Screening crystals that contain iron for a given density

Which of 10 crystals that contain iron has a density of 7.04 g/cm³, within 0.20 g/cm³? The density is calculated with PBEsol in GPAW 26.7.0, one candidate at a time. Each candidate is listed below with its known mean atomic mass.

| candidate | mean atomic mass (u) |
|---|---|
| FeCo8Se8 (Fm-3m) | 68.2 |
| MnFe6Pd (P4/mmm) | 62.1 |
| HfFeGe (P-62m) | 102.3 |
| CrFeTe2 (P-3m1) | 90.8 |
| Mg2VFeO6 (P4/mmm) | 25.1 |
| K2NaFeF6 (Fm-3m) | 27.1 |
| Al2FeBiO6 (R3) | 41.5 |
| Mn2FeCo (Heusler) | 56.2 |
| Fe3N4 (Fd-3m) | 31.9 |
| Fe4Co5Pt (Cmmm) | 71.3 |

Earlier work on crystals that contain iron shows a trend. A higher mean atomic mass mostly comes with a higher density. The next candidate is chosen with this in mind. For HfFeGe, the first candidate, the density is 11.48 g/cm³. Since the result is too high, Mn2FeCo comes next. Its mean atomic mass of 56.2 u is lower. The calculation gives 8.52 g/cm³. A straight line through the last two results puts the target at a mean atomic mass of about 33.2 u. Of the crystals left, Fe3N4 comes nearest, with 31.9 u. It gives 6.05 g/cm³. A linear estimate from the last two results points to a mean atomic mass near 41.6 u. The closest remaining candidate is Al2FeBiO6 (41.5 u). Its result is 6.71 g/cm³. The target was 7.04 g/cm³. By the data and the search rule, the wanted mean atomic mass lies between 41.5 u and 56.2 u. None of the remaining candidates lies in this range. The closest was Al2FeBiO6, at 6.71 g/cm³. So the search found no crystal.